We wish to determine the biaxial strain in the (0001) plane that brings the band gap of HfSeS (P3m1) to 0.726 eV, to within 0.020 eV. The calculations are made in VASP with PBE+D3(BJ). In the present case, a calculation can be run at -1, 0, +1 and +2 % only.

We begin at 0 % and obtain 0.540 eV. So far the result is too low. To find out which direction raises it, we try +2 % and obtain 0.737 eV. This meets the target of 0.726 eV: at +2 %, the value is 0.737 eV. In total, two runs were needed.